**Finding the biaxial strain in the (0001) plane that gives Al2GaInO6 (P-3m1) a chosen density**

For Al2GaInO6 (P-3m1), the question is which biaxial strain in the (0001) plane brings the density to 5.31 g/cm³ within 0.01 g/cm³. Calculations with PBE in VASP were used to find out. It should be said that runs could only be carried out at -0.8, 0, +0.8 and +1.6 %, and no intermediate settings were considered.

Starting at 0 % gives a value of 5.26 g/cm³.
It is known that stretching a crystal usually lowers its density. As the result up to this point was too low, this pointed towards -0.8 %, which gave 5.31 g/cm³.
This is close enough to 5.31 g/cm³ to meet the tolerance, and so the search ended.